The share of N replaced by As is varied until the lattice parameter c of GaN (wurtzite) comes to 6.36 Å, within 0.07 Å. The runs use r2SCAN in the unnamed code. Runs can only be done at 0, 33.3, 50, 83.3 and 100 %.

The search starts at 100 %. The result is 6.59 Å. An end setting was tried first, and the value it gave lies above the target. The remaining candidates are therefore all on one side. 83.3 % is next and yields 6.34 Å.

This is within the tolerance, and the search ends after two runs. Between the runs, the value would be exactly 6.36 Å at about 84.6 %, by interpolation.